At which share of In replaced by Cd does the maximum gap near the Fermi level of ScAlIn2N4 (P-42m) reach 0.96 eV, within 0.02 eV? To answer this, calculations with PBE in VASP 6.6.1 are run at several settings. A run is possible at each of 0, 6.25, 12.5 and 25 %, and these are the only settings we can use.

A first calculation at 0 % returns 1.38 eV. The first run already used a setting at one end of the available range, and its value came out too high. Only settings on one side of it are therefore left to try, so the search moves on to 12.5 %, which gives 1.06 eV. The previous step moved toward the target without reaching it. We therefore continue to 25 %, where the result is 0.96 eV. This lies within the tolerance of the target, so the search ends here.